At which biaxial strain in the (001) plane does the Fermi velocity of ZnPt (P4/mmm) reach 11.096 ×10⁵ m/s, within 0.005 ×10⁵ m/s? This is determined here through revPBE calculations in ABINIT 10.8.3. The geometries were not optimised in these runs but taken from relaxations performed with PBE. Results can be obtained at -0.5, 0, +0.5 and +1 %. Intermediate or additional settings are not available.

A first calculation is made at +0.5 %, with the result 11.168 ×10⁵ m/s. This is too high. As a single run does not show which direction to take, a second run is made at -0.5 %. It gives 11.084 ×10⁵ m/s.

The target lies between the results at -0.5 % and +0.5 %, so 0 % is tried next. It gives 11.097 ×10⁵ m/s. With this result inside the tolerance, the search stops.

For reference, every run from the preceding account is given below in the sequence in which it was made.

| strain (%) | mean Fermi velocity (×10⁵ m/s) |
|---|---|
| 0.5 | 11.168 |
| -0.5 | 11.084 |
| 0 | 11.097 |